Problem: find the biaxial strain in the (001) plane for which the calculated density of PbF4 (I4/mmm) lies within 0.01 g/cm³ of 6.09 g/cm³. Method: rev-vdW-DF2, in Quantum ESPRESSO 7.5. Only the following settings are available for runs: 0, +0.5, +1 and +1.5 %.

We begin at +0.5 % and obtain 6.20 g/cm³. The value so far is too high. Since stretching a crystal usually lowers its density, the next setting should be +1 %. The run at +1 % gives 6.14 g/cm³. If the value changes linearly, the target lies at about +1.42 %. So we take +1.5 %, the nearest setting, and find 6.09 g/cm³. We have reached the target of 6.09 g/cm³ within the tolerance, which ends the search.

For reference, all runs are collected in the following table in the order they were made.

```
strain (%)	density (g/cm³)
0.5	6.20
1	6.14
1.5	6.09
```